Target: a mean nearest-neighbour distance of 2.4737 Å for Hf2CoPt3Si4 (P-4m2), within 0.0010 Å, set by biaxial strain in the (001) plane. Runs use PBE in VASP 6.6.1. Calculations are available only at 0, +1.5, +3 and +4.5 %.

At 0 %, the first result is 2.4587 Å.
So far the value is too low, and stretching a crystal usually moves its atoms apart. This points to +3 %, which gives 2.4736 Å.
This meets the target within the tolerance, and no further runs are needed.